Pressure as a route to a target density in GaIn2Se2S2 (P3m1)

At which pressure does the density of GaIn2Se2S2 (P3m1) reach 5.5 g/cm³, within 0.1 g/cm³? Calculations with LDA in CP2K answer this. The search is limited to the settings 0, 2, 4 and 8 GPa, since runs are possible there and nowhere else.

The first run, at 2 GPa, gives 5.2 g/cm³. So far the result is too low. It is known that pressure raises the density. This points to 8 GPa as the next setting, which gives 5.7 g/cm³. A linear estimate from the last two runs points to about 5.6 GPa. The closest setting on offer is 4 GPa. It gives 5.4 g/cm³. This is within the tolerance, and the search ends after three runs.